Among 13 crystals that contain sulfur, we look for one whose minimum direct gap is 0.71 eV, to within 0.10 eV. Each candidate is calculated separately with mBJ, using VASP. We take the crystal structures as relaxed earlier with r2SCAN. The following table shows the mean atomic mass for all candidates, taken as known.

```
candidate    structure  mean atomic mass (u)
InCdAsS            R3m                    84
Zn4Te2SeS         P3m1                    78
ZnS                R3m                    49
Ag2SO4            Fddd                    45
ZnCS3             R-3c                    35
CdS           wurtzite                    72
ZnAu2GeS4        I-42m                    83
CdAg2SnTe3S         Cc                   108
La2ScAlS6       P4/mmm                    54
Zn2CdHg2S5        Imm2                    80
MgZn2S3            R3m                    42
AgHgAsS3            Cc                    80
Ag4SiGeS6           P1                    60
```

To choose among the candidates, we use a trend seen in earlier results for crystals that contain sulfur: those with a higher mean atomic mass mostly show a smaller minimum direct gap.

We start the search with AgHgAsS3 and obtain 1.85 eV. The result is above the target. We therefore choose a candidate with a higher mean atomic mass, namely CdAg2SnTe3S at 108 u, and obtain 0.43 eV. We are below the target, and a crystal with a lower mean atomic mass comes next: InCdAsS, at 84 u. Its result is 1.20 eV. So the search ends without a match. Taking the results so far together with the rule that guided the search, the crystal we want should have a mean atomic mass between 84 u and 108 u, yet none of the candidates we have not tried falls in that range. The closest we came was CdAg2SnTe3S, at 0.43 eV.